The aim is to find the pressure at which AsOF (Cc) attains a density of 3.78 g/cm³, to within 0.10 g/cm³. Calculations with HSE06+D3 in VASP provide the answer. Only the settings 0, 2, 4 and 8 GPa enter the calculations, so the answer must come from among them.

We begin at 0 GPa and obtain 3.50 g/cm³. The value so far is too low. Since pressure raises the density, the search moves to 2 GPa, which gives 3.98 g/cm³. The target of 3.78 g/cm³ falls between the results for 0 GPa and 2 GPa, and no setting lies between these two. Neither result is within the tolerance. The best available choice is 2 GPa, with 3.98 g/cm³, while a straight line between the two results reaches the target at about 1.2 GPa.